Target: a minimum optical phonon frequency of 28 cm⁻¹, within 4 cm⁻¹, among 13 crystals that contain germanium. Calculations are PET-OMat-S in UPET, one candidate per run.

From earlier calculations I already have the bulk modulus of each candidate:

<table>
<tr><th>candidate</th><th>bulk modulus (GPa)</th></tr>
<tr><td>Zr2Ti2Si3Ge (Pm)</td><td>135.51</td></tr>
<tr><td>ZrMoSi3Ge (Amm2)</td><td>141.83</td></tr>
<tr><td>Ti2Mo2Si3Ge (Pm)</td><td>150.58</td></tr>
<tr><td>Co3PdSi3Ge (Pm)</td><td>168.00</td></tr>
<tr><td>SiGeSn2 (P-4m2)</td><td>47.72</td></tr>
<tr><td>CaSiGe (R3m)</td><td>53.08</td></tr>
<tr><td>CoPdSiGe (P2_1)</td><td>127.72</td></tr>
<tr><td>Si3Ge4Sn3 (R3m)</td><td>53.65</td></tr>
<tr><td>Ge2SnPb (R3m)</td><td>40.18</td></tr>
<tr><td>HfNbGe2 (R-3m)</td><td>132.17</td></tr>
<tr><td>Ge3Pb (Cmcm)</td><td>45.12</td></tr>
<tr><td>Hf2SiGeO8 (Cmm2)</td><td>211.93</td></tr>
<tr><td>K2Hg3Ge2Se8 (C2)</td><td>14.44</td></tr>
</table>

Earlier results for crystals that contain germanium show that those with a higher bulk modulus mostly have a higher minimum optical phonon frequency. I use this to choose the next candidate. I started with Zr2Ti2Si3Ge and got 135 cm⁻¹. Too high. I moved to K2Hg3Ge2Se8, whose bulk modulus is lower (14.44 GPa), and got 18 cm⁻¹. By a straight line through the last two points, the target lies at a bulk modulus of about 24.79 GPa. Of the candidates left, Ge2SnPb is closest with 40.18 GPa. It gives 31 cm⁻¹. Good enough: this crystal meets the target, and it took three runs.